### Finding the pressure that gives GaAlN2 (R-3m) the wanted band gap

For GaAlN2 (R-3m), we search for the pressure that gives a band gap of 3.72 eV, within 0.02 eV. Each run uses HSE06@PBE in GPAW 26.7.0. The crystal structures used here are relaxed beforehand with PBEsol. We can run the calculations only at 0, 3, 6 and 12 GPa.

We begin with 0 GPa, which gives 3.62 eV. We begin at the edge of the range and get a value that is too low. This leaves one direction open, so we continue with 3 GPa and obtain 3.73 eV.

This meets the target of 3.72 eV within the tolerance, which ends the search after two runs. An interpolation between the runs gives about 2.73 GPa for exactly 3.72 eV.